The following runs, performed with PBEsol in VASP, seek the biaxial strain in the (001) plane that brings the volume per atom of Al2TlAsC (P4mm) to 20.35 Å³, with a tolerance of 0.03 Å³. Calculations are available only at the following settings: 0, +1, +2 and +3 %.

Starting at 0 %, the value obtained is 20.17 Å³. So far the result is too low. It is known that stretching a crystal usually gives it more volume. The search therefore moves to +1 %, which yields 20.36 Å³. The deviation from the target is within the tolerance, and the search stops here.